### Which strain along [110] under uniaxial stress gives V3Ge (Pm-3n) the mean nearest-neighbour distance we want?

The task is to find the strain along [110] under uniaxial stress at which V3Ge (Pm-3n) has a mean nearest-neighbour distance of 2.414 Å, within 0.001 Å. I use PBEsol in the unnamed plane-wave code for the calculations. Keep in mind that the calculations cover just 0, +0.5, +1 and +1.5 %. Values in between were not computed.

My first run, at 0 %, gives 2.422 Å. My first run already used a setting at one end of the range, and its value came out too high. That leaves only settings on one side, so I try +1 % next. It gives 2.411 Å. I fit a straight line to the last two runs and read off about +0.73 %. The run at +0.5 %, the nearest available setting, gives 2.414 Å. This meets the target of 2.414 Å within the tolerance, and the search stops.

The following table gathers the runs described above, listed in the order I ran them.

| strain (%) | mean nearest-neighbour distance (Å) |
|---|---|
| 0 | 2.422 |
| 1 | 2.411 |
| 0.5 | 2.414 |